### Search for a target work function among films that contain platinum

For 10 films that contain platinum, the question is which one reaches a work function of 4.467 eV within 0.040 eV. One candidate after another is calculated with PBE, using the unnamed code.

Earlier calculations give the mean nearest-neighbour distance of each candidate, as listed below.

```
candidate            crystal structure                    film  mean nearest-neighbour distance (Å)
CoPtSi4(11-20)                    R-3m                   5.9 Å                               2.3117
Al3Co3Ni2Pt2(11-20)                  –  8 Å, Co at the surface                               2.3987
Al5NiPt2Ru2(110)                  P4mm                   8.7 Å                               2.5283
VCrPt4(100)                       C2/m                   8.4 Å                               2.6448
Li2PtSb(110)                     F-43m                  18.0 Å                               2.6693
PtSb2(10-10)                     P-3m1                   6.9 Å                               2.6412
FePt(10-10)                       R-3m                   4.7 Å                               2.5193
Ba2AuPtAs2(11-20)                P-6m2                   6.7 Å                               2.7602
NiPtSi2(010)                    Pmn2_1                  16.2 Å                               2.3533
Al5Cu5Ag3Pt2(100)                    –  8 Å, Pt at the surface                               2.5547
```

Guided by earlier results for films that contain platinum, in which a larger mean nearest-neighbour distance mostly came with a smaller work function, the search picks its candidates accordingly. The search starts with CoPtSi4(11-20), whose work function is found to be 4.871 eV. A larger mean nearest-neighbour distance is needed after this high result, and NiPtSi2(010), at 2.3533 Å, is calculated next, giving 4.866 eV. Since the result exceeds the target, the next candidate is FePt(10-10), with a larger mean nearest-neighbour distance of 2.5193 Å. Its result is 4.922 eV. The result for FePt(10-10) moved away from the target, against the rule of thumb, so the mean nearest-neighbour distance is not all that determines the outcome. The search continues. Because the last result is too high, PtSb2(10-10) is chosen next for its larger mean nearest-neighbour distance, 2.6412 Å. It yields 4.486 eV. The result matches the target of 4.467 eV within the tolerance, so this is the crystal that was looked for.